The task is to find, among 12 crystals that contain magnesium, a crystal with a maximum zone-centre phonon frequency without LO shift of 1437.80 cm⁻¹, within 40.00 cm⁻¹. We calculate the maximum zone-centre phonon frequency without LO shift for one candidate after another, with r2SCAN in the unnamed code.

The table below lists the mean atomic mass of each candidate, which is already known.

```
candidate            mean atomic mass (u)
CaMgC2O6 (R-3)                      18.44
Mg2C (antifluorite)                 20.21
MgSO4 (Cmcm)                        20.06
MgO (rock salt)                     20.15
MgTe (zinc blende)                  75.95
MgC2 (rutile)                       16.11
MgZnS2 (R3m)                        38.45
MgF2 (rutile)                       20.77
MgZnO2 (R3m)                        30.42
MgZnSe2 (R3m)                       61.91
Mg2ZnCdO4 (P3m1)                    36.30
MgZn2O3 (P3m1)                      33.84
```

Earlier results for crystals that contain magnesium show that those with a higher mean atomic mass mostly have a lower maximum zone-centre phonon frequency without LO shift. We use this to guide the choice of candidates.

For Mg2C, the first crystal we calculate, the maximum zone-centre phonon frequency without LO shift is 414.77 cm⁻¹. That lies below the target, so we look for a lower mean atomic mass. The choice is MgC2, whose mean atomic mass is 16.11 u, and the result is 1977.68 cm⁻¹. From a linear estimate based on the last two runs, the target should lie at a mean atomic mass near 17.53 u. The closest candidate left is CaMgC2O6, with 18.44 u. Its result is 1453.27 cm⁻¹. This is close enough to the target, so we have found the crystal in question.